**Solution: the pressure needed for a given density of MgSiAs2 (I-42d)**

We look for the pressure that brings the density of MgSiAs2 (I-42d) to 3.64 g/cm³, allowing a deviation of 0.01 g/cm³. Each run uses PBEsol in the unnamed code. The available settings are 0, 0.5, 1 and 2 GPa, and no other values can be run.

Starting at 0 GPa, we obtain 3.60 g/cm³. It is known that pressure raises the density. Since the value so far is too low, this points the search toward 0.5 GPa, and that setting gives 3.63 g/cm³. The search is therefore complete after two runs, with the result within the tolerance.